### Finding a crystal with a chosen formation energy among crystals of space group C2/m

The question is which of 11 crystals of space group C2/m has a formation energy of -2.196 eV/atom, within 0.090 eV/atom. I calculate the formation energy for one candidate at a time with SevenNet-l3i5 in SevenNet 0.13.0.

I use the known mean atomic mass of each candidate, given in this table:

| candidate | mean atomic mass (u) |
|---|---|
| NbWGe4 | 95 |
| Sr2MgB2S6 | 38 |
| Li2Au3F6 | 65 |
| CoNi2Pt3 | 127 |
| ScAlCu2O4 | 33 |
| Zr4HfN5 | 61 |
| La4B2O5 | 60 |
| W2Mo | 155 |
| Ti5WC6 | 41 |
| Ta2CrC3 | 75 |
| Na2LiRh3O6 | 38 |

Guide for the search: among crystals of space group C2/m, earlier results show that a higher mean atomic mass mostly comes with a higher formation energy.

Run 1: Ti5WC6, with a formation energy of -0.786 eV/atom.

The last value is too high. I continue with ScAlCu2O4, whose mean atomic mass of 33 u is lower, and get -2.179 eV/atom.

With this crystal the target is met, and I end the search after two runs.